Our target is a minimum direct gap of 1.50 eV for GeO2 (rutile), within 0.01 eV, and the setting to vary is the biaxial strain in the (001) plane. Each run is a PBE calculation in FLEUR MaX-R8.1. Only certain settings are open to the calculations here, namely -3, -2, -1 and 0 %.

The first run, at -1 %, gives 1.30 eV. The result lies below the target. To learn which way to move, we need a second point, so the next run is at 0 %. It comes out at 1.22 eV.

A straight line through the last two runs reaches the target at about -3.5 %. The nearest available setting is -3 %, which gives 1.50 eV. The result is within the tolerance, so the search finishes after three runs.

For reference, all the runs are gathered in the table that follows, in the order they were made.

| strain (%) | minimum direct gap (eV) |
|---|---|
| -1 | 1.30 |
| 0 | 1.22 |
| -3 | 1.50 |